This search runs through 11 crystals that contain silver, one PW91 calculation in VASP 6.6.1 at a time, until a density of states near the Fermi level of 0.62 states/eV per atom, within 0.02 states/eV per atom, turns up. The atomic positions and cell shapes are relaxed beforehand with PBE. For each candidate, the table lists the mean atomic mass, which is known beforehand.

```
candidate     structure  mean atomic mass (u)
GaCoAgSb         Pmn2_1                    90
In4Ag            I4/mmm                   113
InCoAgSb         Pmn2_1                   101
AgSe        zinc blende                    93
In2NiCuAg4         Pmm2                    98
VAg3         Cu3Au type                    94
AgAu               R-3m                   152
K2CoAgF6          Fm-3m                    36
In2Ag            I4/mcm                   113
ZnFeNiAg           Pmm2                    72
NiCuAg4Sn2         Pmm2                    99
```

In earlier results for crystals that contain silver, candidates whose mean atomic mass is higher mostly have a density of states near the Fermi level that is lower. This guides which one the search tries. The search starts with AgSe. Its density of states near the Fermi level is 0.94 states/eV per atom. Too high. We turn to In4Ag, whose mean atomic mass is higher at 113 u, and obtain 0.40 states/eV per atom. The last two results, joined by a straight line, suggest a mean atomic mass of about 105 u. Among those left, InCoAgSb (101 u) fits best. Its result is 0.63 states/eV per atom. That matches the target of 0.62 states/eV per atom, and the search ends after three runs.